# A wanted change in volume per atom sought among gold-doped crystals that contain iridium

A change in volume per atom of 0.51 %, to within 0.02 %, is the aim of a search among 9 gold-doped crystals that contain iridium. Candidates are calculated one at a time with PET-OMat-S in UPET.

The distance to the site's neighbours of each candidate is known from earlier calculations and is listed below.

| candidate | crystal structure | defect | mean distance to neighbours (Å) |
|---|---|---|---|
| Nb3Ir | Pm-3n | Au-doped, cell of 32 atoms | 2.93 |
| PtIrMo6 | Pm-3 | Au-doped, cell of 32 atoms | 2.83 |
| Co3IrSi4 | R3 | Au-doped, cell of 32 atoms | 2.66 |
| LaGa2PtIr | Cmme | Au-doped, cell of 30 atoms | 2.63 |
| Ir | hcp | Au-doped, cell of 36 atoms | 2.79 |
| PtIr | Pmmn | Au-doped, cell of 32 atoms | 2.81 |
| TaIrSi | Pnma | Au-doped, cell of 24 atoms | 2.50 |
| CoIrSi4 | R-3m | Au-doped, cell of 24 atoms | 2.57 |
| PdIrGe | P4/nmm | Au-doped, cell of 24 atoms | 2.42 |

Among gold-doped crystals that contain iridium, a smaller change in volume per atom is mostly seen where the distance to the site's neighbours is larger, according to earlier results. This guides the selection.

As the first candidate, Au-doped Co3IrSi4 is calculated, and its change in volume per atom comes out as 1.13 %.

Too high a value is obtained, so the search moves to a larger distance to the site's neighbours. For Au-doped Nb3Ir, with 2.93 Å, the result is 0.52 %.

The crystal sought is thus found after two runs.